**The pressure at which TaAlRu2 (Heusler) reaches the wanted density**

To find the pressure at which TaAlRu2 (Heusler) has a density of 12.10 g/cm³ (within 0.03 g/cm³), I did a series of PBE runs with SIESTA. We can run at 0, 5, 10 and 15 GPa, but not at anything in between or beyond those.

The first run, at 0 GPa, gave 11.47 g/cm³. Because pressure raises the density, a value that is too low tells you which side of the range to search. I therefore went to 5 GPa and got 11.69 g/cm³. Fitting a straight line to the last two runs points to about 14.3 GPa. The run at 15 GPa, as close to that as the settings allow, gave 12.10 g/cm³. That falls within the tolerance, so no further runs were needed.